Matching a set density within crystals of space group P3m1

Among 10 crystals of space group P3m1, the search looks for a density of 5.0 g/cm³, within 0.2 g/cm³. Each candidate receives its own calculation with r2SCAN in the unnamed plane-wave code.

For every candidate, the mean atomic mass is already known and appears in the table.

| candidate | mean atomic mass (u) |
|---|---|
| Pb6TeSe5 | 147.1 |
| HfTi2CN2 | 52.4 |
| Si3Ge9Sn4 | 75.8 |
| InCuO2 | 52.6 |
| In2AuPd2 | 127.9 |
| NiCuS2 | 46.6 |
| NiIrRu2 | 113.3 |
| TiTa2VC2 | 80.8 |
| WPN | 76.3 |
| Ga5In3N8 | 50.3 |

For crystals of space group P3m1, earlier results link a higher mean atomic mass to a higher density in most cases. The choice of the next candidate follows this trend.

WPN comes first and gives 10.3 g/cm³. That is too high, so the next candidate has a lower mean atomic mass: NiCuS2, with a mean atomic mass of 46.6 u. It gives 5.0 g/cm³. NiCuS2 gives 5.0 g/cm³ and thus meets the target. This ends the search after two runs.